Selecting from crystals of space group P3m1 that contain oxygen by elastic constant C13

Using SevenNet with SevenNet-0, the workflow calculates the elastic constant C13 of 12 crystals of space group P3m1 that contain oxygen one by one until it finds a value of 96.50 GPa, within 3.00 GPa. Each candidate's volume per atom has been calculated before, and the table below summarizes these results.

```json
[
  {"candidate": "MgZn4CdO6", "volume per atom (Å³)": 13.09},
  {"candidate": "YAlO3", "volume per atom (Å³)": 12.85},
  {"candidate": "RbLiSO", "volume per atom (Å³)": 24.56},
  {"candidate": "MgCuO2", "volume per atom (Å³)": 11.91},
  {"candidate": "GaInCuAgO4", "volume per atom (Å³)": 13.37},
  {"candidate": "ZnCdO2", "volume per atom (Å³)": 14.61},
  {"candidate": "La5YO9", "volume per atom (Å³)": 16.17},
  {"candidate": "La2LuY3O9", "volume per atom (Å³)": 14.58},
  {"candidate": "BaSnCO", "volume per atom (Å³)": 20.34},
  {"candidate": "MgNiO2", "volume per atom (Å³)": 9.50},
  {"candidate": "ZnCuO2", "volume per atom (Å³)": 12.06},
  {"candidate": "ZrHfSnO6", "volume per atom (Å³)": 11.31}
]
```

In earlier results for crystals of space group P3m1 that contain oxygen, crystals whose volume per atom is larger mostly have an elastic constant C13 that is lower, which serves as a guide for the selection.

1. For YAlO3, the first crystal calculated, the elastic constant C13 is 27.64 GPa.
2. Since the result lies below the target, a crystal with a smaller volume per atom is taken next: MgNiO2, at 9.50 Å³, which gives 101.86 GPa.
3. Drawing a straight line through the two most recent results places the target near a volume per atom of 9.74 Å³. The nearest remaining crystal is ZrHfSnO6, at 11.31 Å³, which yields 181.26 GPa.
4. Against the rule of thumb, the result for ZrHfSnO6 lies further from the target than before, so the volume per atom does not account for everything. The search proceeds. Since the result lies above the target, a crystal with a larger volume per atom is taken next: ZnCuO2, at 12.06 Å³, which gives 96.67 GPa.

With this value the crystal meets the requirement, and no further candidates need to be calculated.